Looking among crystals of the Cu3Au type for one with a given maximum zone-centre phonon frequency without LO shift

Among 12 crystals of the Cu3Au type, I looked for one with a maximum zone-centre phonon frequency without LO shift of 297 cm⁻¹ (within 5 cm⁻¹), calculating the candidates one after another with LDA in the unnamed plane-wave code.

The mean atomic mass, known beforehand for all candidates, is given in the table below.

```
candidate,mean atomic mass (u)
GaPt3,164
NbPt3,170
TiPt3,158
FePt3,160
GaNi3,61
TaPt3,192
Ni3Cu,60
AlPt3,153
GaAg3,98
CrPt3,159
GaCu3,65
NiPt3,161
```

Earlier results for crystals of the Cu3Au type show that those with a higher mean atomic mass mostly have a lower maximum zone-centre phonon frequency without LO shift, which helps guide the choice of the next candidate.

GaCu3 was calculated first and gives a maximum zone-centre phonon frequency without LO shift of 244 cm⁻¹. The value falls short, so the next choice is Ni3Cu, whose mean atomic mass of 60 u is lower. Its result is 307 cm⁻¹. Being too high, this calls for a candidate with a mean atomic mass that is higher. GaNi3, at 61 u, gives 296 cm⁻¹. That matches the target of 297 cm⁻¹, and the search ends after three runs.